We searched for the biaxial strain in the (001) plane that brought the strain normal to the plane of Zn3Hg2Te5 (I-4m2) to 2.1 %, within 0.4 %, using rev-vdW-DF2 calculations performed with VASP. The grid of settings comprised -3, -1.5, +1.5 and +3 % only.

Starting at +1.5 %, we obtained -1.9 %. The run so far had given a value that was too low. The next setting, -1.5 %, was taken on the side indicated because a crystal that is stretched in a plane usually gets thinner across it. It yielded 1.9 %. The value was within the tolerance, and the search was complete after two runs.